Using r2SCAN in the unnamed code, we searched for the thickness of a film with (010) faces at which CaF2 (Pnma) has an electron affinity of 0.68 eV, within 0.02 eV. Only 3.6, 5.3, 7.1 and 8.9 Å are available as settings for the runs.

At 7.1 Å, the result is 0.78 eV. This is too high. To find the direction, we made a second run at 3.6 Å, which gives 1.17 eV. The step was in the wrong direction. A run at 8.9 Å, on the other side, gives 0.69 eV. This meets the target within the tolerance. The search required three runs.